The task is to find the strain along [100] under uniaxial stress at which the density of states near the Fermi level of BaRh2As2 (I4/mmm) reaches 0.742 states/eV per atom, within 0.005 states/eV per atom. We answer this with PW91 calculations in SIESTA 5.4.2. The available settings are -1, 0, +1 and +2 %. Nothing in between can be computed.

Our starting point is +1 %, with a result of 0.773 states/eV per atom. That is too high. One run does not tell us which way to go, so we make a second run at +2 %, which gives 0.811 states/eV per atom. The linear estimate from the last two runs is about +0.2 %. At 0 %, the nearest available setting, we get 0.740 states/eV per atom. This value is close enough to the target, and we stop after three runs.